The question for Zr3Hf2NbN6 (P3m1) is at which shear strain between [1-100] and [0001] its mean nearest-neighbour distance reaches 2.237 Å, within 0.001 Å. We answer it with PET-OMat-S calculations in UPET 0.3.1. The calculations can only be run at the following settings: 0, +1.2, +2.4 and +3.6 %.

A first calculation at 0 % yields 2.265 Å. Since the first run, made at the end of the range, gave a value that was too high, every setting that could lower it lies on the same side. We take +2.4 % next and find 2.246 Å. A straight line through the last two runs reaches the target at about +3.5 %. The nearest setting available is +3.6 %, which gives 2.237 Å. This is within the tolerance of the target, so the search ends here.